## The share of Sn replaced by Si at which SnC (zinc blende) reaches a target mean nearest-neighbour distance

The aim is to find the share of Sn replaced by Si that brings the mean nearest-neighbour distance of SnC (zinc blende) to 2.185 Å within 0.010 Å. We calculate this with PBEsol+D3(BJ) in SIESTA. We compute this quantity only at 0, 25, 50, 75 and 100 %.

The search begins at 75 %, which yields 1.936 Å. A second run at 25 % gives 2.019 Å. It is needed because the first value is too low and one run does not show which way to move. Moving further, to 0 %, gives 2.183 Å, as the previous step went the right way but stopped short of the target. The result meets the tolerance, and no further runs are needed.

The runs appear below in the sequence in which we performed them.

```
share replaced (%)  mean nearest-neighbour distance (Å)
75                                                1.936
25                                                2.019
0                                                 2.183
```